I searched 13 crystals of three elements for a maximum zone-centre phonon frequency without LO shift of 949.9 cm⁻¹, with a tolerance of 30.0 cm⁻¹, calculating one candidate at a time with PBE in the unnamed plane-wave code.

Earlier calculations give the mean nearest-neighbour distance of each candidate, listed in the table below.

```
candidate	structure	mean nearest-neighbour distance (Å)
MgCo2O3	P3m1	1.9620
PdPt5Si3	C2	2.4827
HfSi5N8	I-4	1.7675
Hg2AsBr	R-3m	2.9065
Li2ZrF6	P-31m	2.0416
InPO4	Cmmm	1.7883
Si7SnC8	R3m	1.9034
ZnSnO3	P2/c	2.0229
TiVZn6	P4/mmm	2.7143
In5AsP4	R3m	2.5884
Rb2PtF6	P-3m1	2.2135
YGa2N3	Cmcm	2.0313
LiAgO	I4/mmm	1.9992
```

In earlier results for crystals of three elements, the ones with a larger mean nearest-neighbour distance mostly had a lower maximum zone-centre phonon frequency without LO shift, which is what I used here.

I began with Rb2PtF6. Its maximum zone-centre phonon frequency without LO shift comes out at 550.4 cm⁻¹. To bring the value up, HfSi5N8 is chosen for its smaller mean nearest-neighbour distance (1.7675 Å). Result: 936.2 cm⁻¹. This is the one, and the search ends here.